I looked for a crystal among 11 crystals that contain hafnium whose band gap is 1.971 eV to within 0.200 eV, computing one at a time with r2SCAN in VASP. The crystal structures used here were relaxed with LDA first.

The table gives the mean atomic mass, known beforehand for all candidates.

| candidate | structure | mean atomic mass (u) |
|---|---|---|
| HfNb2CN2 | P3m1 | 67.4 |
| Ba2HfTiO6 | Amm2 | 59.7 |
| BaCaHfTiO6 | I-4 | 50.0 |
| ZrHfTeSO2 | P2_1 | 76.9 |
| HfO2 | fluorite | 70.2 |
| Hf2CN | P-3m1 | 95.7 |
| BaCaHf2O6 | Pm | 63.0 |
| ZrHfTa2Si4 | Pm | 93.0 |
| SrLa2HfO6 | P2_1/c | 64.0 |
| Hf2NiRuSi2 | R-3m | 95.5 |
| HfSnO4 | Cmmm | 60.2 |

Among crystals that contain hafnium, those with a higher mean atomic mass have mostly had a smaller band gap in earlier results. That guides which candidate to try.

First up: BaCaHfTiO6, giving 3.273 eV.

Too high. A higher mean atomic mass should help, so HfSnO4 (60.2 u) comes next and yields 3.170 eV.

Above the target. A higher mean atomic mass is tried with HfO2 (70.2 u), which gives 4.446 eV.

HfO2 breaks the rule of thumb and moves away from the target. The mean atomic mass isn't everything. Since the value is too high, the next candidate is ZrHfTa2Si4, whose mean atomic mass is higher (93.0 u). Result: 0.000 eV.

As the value fell short of the target, ZrHfTeSO2, whose mean atomic mass is lower at 76.9 u, was calculated next and gave 2.065 eV.

It matches 1.971 eV, which ends the search after five runs.